We wanted to find the biaxial strain in the (0001) plane at which the strain normal to the plane of ZrVSe2S2 (P-3m1) came to 0.468 %, within 0.100 %, and answered this with rev-vdW-DF2 calculations in VASP. Runs could be carried out only at -2, -1, +1 and +2 %, so the search was restricted to these settings.

A first run was made at +2 %. It gave -1.066 %. The result so far was too low. Since a crystal that is stretched in a plane usually gets thinner across it, the next run used -1 %, which gave 0.427 %. The result was close enough to 0.468 %, within the tolerance, and the search stopped here.